### Determination of the biaxial strain in its plane at which ZrHf2Se6 (single layer) attains a given ionisation energy

Calculations with PBEsol in VASP are used to determine the biaxial strain in its plane at which the ionisation energy of ZrHf2Se6 (single layer) equals 5.777 eV, within 0.020 eV. Calculations can be carried out at the following settings only: -1.5, 0, +1.5 and +3 %.

A starting value of 5.481 eV is obtained at 0 %. The value falls short of the target, but one run does not show which way to go. A further run at +3 % is made, and 5.766 eV is obtained. The target of 5.777 eV is thus met within the tolerance, and the search is complete after two runs.